### Which of the crystals of three elements reaches a target volume per atom

The aim is to find, among 11 crystals of three elements, a crystal with a volume per atom of 19.5 Å³ within 1.0 Å³. Candidates are calculated one after another with RPBE+D4 in VASP. The known values of the mean atomic mass for all candidates are as follows.

```
candidate                   mean atomic mass (u)
LiAlH4 (P4/mmm)                             6.33
BaZrO3 (cubic perovskite)                  55.31
SrAuSi3 (I4mm)                             73.77
ZrBrN (Pmmn)                               61.71
Sr3SnO (Pm-3m)                             79.51
ZnHgO2 (P4/mmm)                            74.49
KTaO3 (cubic perovskite)                   53.61
CsPbCl3 (cubic perovskite)                 89.29
CsSnI3 (cubic perovskite)                 126.46
KFeF3 (cubic perovskite)                   30.39
Ge2Sb2Te5 (P-3m1)                         114.09
```

For crystals of three elements, earlier results suggest that the mean atomic mass and the volume per atom tend to rise together. Candidates with a higher mean atomic mass are therefore expected to have a larger volume per atom. The first candidate is LiAlH4, and its volume per atom comes out as 10.2 Å³. This is too low, so a crystal with a higher mean atomic mass is tried next: KFeF3, whose mean atomic mass is 30.39 u. It gives 14.8 Å³. A linear estimate from the last two results places the target near a mean atomic mass of 54.97 u. The closest remaining candidate is BaZrO3 (55.31 u), which yields 15.1 Å³. The result lies below the target. The next candidate therefore has a higher mean atomic mass: SrAuSi3, at 73.77 u, which gives 18.9 Å³. This crystal is the one that was looked for, and the search ends here.